Suppose we want the volume per atom of MgZn4SeS4 (R3m) to be 20.2 Å³, give or take 0.1 Å³. What biaxial strain in the (0001) plane is needed? Calculations with PBEsol, using VASP, will tell us. Each calculation has to use one of the settings listed here: -1.2, 0, +1.2 and +2.4 %.

At 0 %, the first run comes out at 20.5 Å³.

With the value currently too high, we can use the fact that stretching a crystal usually gives it more volume. This points us to -1.2 %, which gives 20.2 Å³. This lies within the tolerance, so the search is finished after two runs.